The aim is to determine the share of Sn replaced by Ge for which SiSnC2 (R3m) attains a volume per atom of 11.2 Å³, within a tolerance of 0.1 Å³. The calculations are carried out in GPAW with PBEsol. Calculations are available only at the following settings: 0, 25, 50, 75 and 100 %.

Starting at 25 %, the value obtained is 12.6 Å³. This is above the target. Since a single run does not show which direction to take, a second run is made at 0 %. It gives 13.0 Å³. As the last step increased the distance from the target, the direction is reversed and a run at 50 % follows. It yields 12.1 Å³. From the last two runs, a linear estimate puts the target at about 100 %. Of the settings available, 100 % lies closest, and there the result is 11.2 Å³. The deviation from the target is within the tolerance, and the search stops here.

Each of the preceding runs appears below, listed in the order of calculation.

| share replaced (%) | volume per atom (Å³) |
|---|---|
| 25 | 12.6 |
| 0 | 13.0 |
| 50 | 12.1 |
| 100 | 11.2 |